The question here is at which biaxial strain in the (001) plane the mean nearest-neighbour distance of TaMo2 (Fmmm) reaches 2.718 Å, within 0.001 Å, and we answer it with PBE calculations in VASP. What we have to work with is a fixed set of settings, namely -0.75, 0, +0.75 and +1.5 %.

We start at 0 %, which gives 2.727 Å.

That is too high, and from a single run we can't tell which way to move, so the second run goes at +0.75 %. It gives 2.722 Å.

A straight line through the last two runs reaches the target at about +1.35 %. The nearest setting we can use is +1.5 %, and it gives 2.716 Å.

Here the search ends without a setting that works. The target of 2.718 Å lies between the results for +0.75 % and +1.5 %, which are neighbours among the available settings, but neither result is within the tolerance. The closer of the two is +1.5 %, with 2.716 Å, and a straight line between the two results would reach the target at about +1.25 %.